**Finding the pressure that gives Sb2Te3 (C2/m) the wanted lattice parameter c**

We look for the pressure that gives Sb2Te3 (C2/m) a lattice parameter c of 9.47 Å, within 0.02 Å. Each run is a PBE+D3(BJ) calculation in VASP. Only the settings 0, 1, 2 and 4 GPa can be used for the runs.

At 4 GPa, the first run gives 9.14 Å.

The current value is too low. Because pressure usually shortens the lattice parameters, the next setting is 1 GPa. This run gives 9.47 Å.

We are close enough to 9.47 Å now, so we stop. In total we made two runs.